This page records a search for the biaxial strain in the (100) plane that brings the density of Hf4CN3 (Cmmm) to 13.413 g/cm³ (tolerance 0.030 g/cm³), using r2SCAN as implemented in VASP 6.6.1. The available settings are limited to 0, +1, +2 and +3 %.

Starting at 0 %, the calculation returns 13.595 g/cm³. So far the value is too high. It is known that stretching a crystal usually lowers its density. The search therefore continues with +2 %, and the result is 13.220 g/cm³. According to a straight line through the last two values, the target should be met at roughly +1.0 %. The run at +1 %, the nearest setting available, gives 13.405 g/cm³. This agrees with the target of 13.413 g/cm³ within the tolerance, and the search ends after three runs.